## Locating the share of Se replaced by N that gives ScSe (rock salt) a chosen mean nearest-neighbour distance

Calculations with PBEsol, run in Quantum ESPRESSO, are used to find the share of Se replaced by N at which ScSe (rock salt) has a mean nearest-neighbour distance of 2.601 Å to within 0.020 Å. The available settings are limited to 0, 25, 50, 75 and 100 %.

A first run at 50 % yields 2.492 Å. This is too low, and one run does not show which way to move, so a second run is made at 75 %. It gives 2.371 Å.

The straight line through the two most recent runs meets the target at about 27 %. At 25 %, the nearest setting, the result is 2.602 Å. The result is close enough to the target, and no further runs are needed.